Finding the biaxial strain in the (0001) plane at which ZrSe2 (CdI2 type) reaches a set mean nearest-neighbour distance

Which biaxial strain in the (0001) plane brings the mean nearest-neighbour distance of ZrSe2 (CdI2 type) to 2.6767 Å, within 0.0010 Å? Calculations with PBE+D3(BJ), done in GPAW 26.7.0, settle this. The available settings are -1.5, -0.75, 0, +0.75 and +1.5 %. No other setting can be run.

Run 1 is at 0 %. It gives 2.6818 Å. Result so far: too high. From physics, stretching a crystal usually moves its atoms apart. The search therefore continues with -1.5 %, which gives 2.6719 Å. A straight line through the last two runs reaches the target at about -0.77 %. The nearest available setting is -0.75 %. It gives 2.6763 Å. At -0.75 %, the result is 2.6763 Å. The target is met after three runs.